The question is which of 11 crystals that contain germanium has a band gap of 2.396 eV, within 0.060 eV. The band gap is calculated with PBEsol in VASP 6.6.1, one candidate after the other. The crystal structures were relaxed with PBE before these calculations. The table lists the mean atomic mass of each candidate. These values are already known.

```json
[
  {"candidate": "Zn2SiGeN4", "structure": "Pc", "mean atomic mass (u)": 35.9},
  {"candidate": "Si2Ge", "structure": "Cm", "mean atomic mass (u)": 42.9},
  {"candidate": "HfTi3Si6Ge2", "structure": "P2", "mean atomic mass (u)": 53.0},
  {"candidate": "PdPt3SiGe", "structure": "Pmma", "mean atomic mass (u)": 132.1},
  {"candidate": "Ge5SnN8", "structure": "Pm", "mean atomic mass (u)": 42.4},
  {"candidate": "K2Li2GeSe4", "structure": "Fddd", "mean atomic mass (u)": 53.4},
  {"candidate": "FeCo2Ge", "structure": "Heusler", "mean atomic mass (u)": 61.6},
  {"candidate": "Hf2SiGeO8", "structure": "C2/m", "mean atomic mass (u)": 48.8},
  {"candidate": "SiGeSn2O8", "structure": "C2/m", "mean atomic mass (u)": 38.8},
  {"candidate": "ZrGeTe", "structure": "P4/nmm", "mean atomic mass (u)": 97.2},
  {"candidate": "GeSn3", "structure": "P-4m2", "mean atomic mass (u)": 107.2}
]
```

Earlier results for crystals that contain germanium show that those with a higher mean atomic mass mostly have a smaller band gap. This guides the choice.

The search begins with Hf2SiGeO8, which gives 1.453 eV. Too low. We pick a candidate with a lower mean atomic mass, SiGeSn2O8 (38.8 u). The result is 1.054 eV. SiGeSn2O8 goes the wrong way. The mean atomic mass alone does not decide the result. We continue. With the result below the target, we try Zn2SiGeN4, whose mean atomic mass of 35.9 u is lower. Its result is 2.413 eV. This crystal is the match. The search took three runs.